### Search among lead-doped crystals for a given substitution energy

The aim is to find which of 11 lead-doped crystals has a substitution energy of 0.46 eV, within 0.07 eV. The substitution energy is calculated with SevenNet-l3i5 in SevenNet 0.13.0, one candidate at a time.

The distance to the site's neighbours of each candidate is known from earlier calculations:

```
candidate    crystal structure                      defect  mean distance to neighbours (Å)
GaCuTe2                   R-3m  Pb-doped, cell of 28 atoms                           3.1087
NaBi2              cubic Laves  Pb-doped, cell of 24 atoms                           3.2837
InP                   wurtzite  Pb-doped, cell of 36 atoms                           2.6886
Ga4Sb3P                  P-43m  Pb-doped, cell of 32 atoms                           2.8838
Y3Sc2AlN6                 P3m1  Pb-doped, cell of 36 atoms                           2.4087
Li3PSe4                  I-42m  Pb-doped, cell of 32 atoms                           2.9268
TaBiSN2                  P-6m2  Pb-doped, cell of 30 atoms                           2.5375
AlInTe3                    R-3  Pb-doped, cell of 30 atoms                           3.1689
AlInO2                P6_3/mmc  Pb-doped, cell of 32 atoms                           2.3958
Al4Ga2Sb5As               P3m1  Pb-doped, cell of 48 atoms                           2.9335
CdTe               zinc blende  Pb-doped, cell of 32 atoms                           3.1209
```

The choice is guided by earlier results for lead-doped crystals: where the distance to the site's neighbours is larger, the substitution energy is mostly lower.

We start with Pb-doped NaBi2, which gives −0.06 eV. The value is below the target. A candidate with a smaller distance to the site's neighbours, Pb-doped AlInTe3 at 3.1689 Å, gives 0.51 eV. This crystal satisfies the target within tolerance and is the one sought.